In this example we have 10 crystals of space group I-4m2 that contain phosphorus and want to find one whose elastic constant C33 is 77 GPa, within 1 GPa. The elastic constant C33 is calculated for one candidate at a time, using PBEsol in the unnamed plane-wave code. Before we start, it helps to look at what earlier calculations tell us. The following table gives the mean nearest-neighbour distance for each candidate.

| candidate | mean nearest-neighbour distance (Å) |
|---|---|
| Ga3Sb2P | 2.5225 |
| AlIn4As3P2 | 2.5366 |
| Al2CuPSe2 | 2.3733 |
| In5As2P3 | 2.5699 |
| In5Sb2P3 | 2.6214 |
| In3SbP2 | 2.6085 |
| In3AsP2 | 2.5654 |
| Ga2CuPSe2 | 2.3641 |
| In2CuPSe2 | 2.4690 |
| GaIn2Sb2P | 2.6192 |

For crystals of space group I-4m2 that contain phosphorus, earlier results suggest that a larger mean nearest-neighbour distance usually goes together with a lower elastic constant C33. This gives us a useful hint about which candidate to try next.

The first candidate is In2CuPSe2, and the calculation gives an elastic constant C33 of 84 GPa. Since the result is too high, the next candidate should have a larger mean nearest-neighbour distance. AlIn4As3P2, at 2.5366 Å, gives 90 GPa. For AlIn4As3P2 the rule of thumb fails, since the value moved away from the target. We keep in mind that the mean nearest-neighbour distance is not all that counts and continue. Since the result is too high, the next candidate should have a larger mean nearest-neighbour distance. In5Sb2P3, at 2.6214 Å, gives 77 GPa. So this is the crystal we were looking for, with a result close enough to 77 GPa. The search took three runs.